Which biaxial strain in the (001) plane gives ScB2N3 (Cm) the minimum direct gap we want?

Calculations with PBE, run in VASP, are used here to find the biaxial strain in the (001) plane that brings the minimum direct gap of ScB2N3 (Cm) to 0.80 eV within 0.01 eV. Not every setting is open to calculation. Runs can be carried out at 0, +0.5, +1 and +1.5 % only.

The first run, at +1.5 %, gives 0.89 eV. With the first run at a limit of the range and its value too high, the remaining candidates all lie on one side. Trying +0.5 % next gives 0.71 eV. Going by a straight line through the last two runs, the target should be near +1.00 %. The nearest setting, +1 %, produces 0.80 eV. This lands close enough to the target of 0.80 eV, and the search stops there.